Setting the volume per atom of ZrO2 (P2_1/c) by variation of share of Zr replaced by W

Calculations with r2SCAN, performed in the unnamed plane-wave code, were used to establish at which share of Zr replaced by W the volume per atom of ZrO2 (P2_1/c) came to 11.831 Å³ within a tolerance of 0.090 Å³. Runs were possible only at the following settings: 0, 25, 50, 75 and 100 %.

The initial setting was 50 %, for which 11.050 Å³ was obtained. The value was below the target. To establish the direction of change, a second run was made at 0 %, and it gave 11.805 Å³. This value satisfied the tolerance set for the target, and the search finished after two runs in total.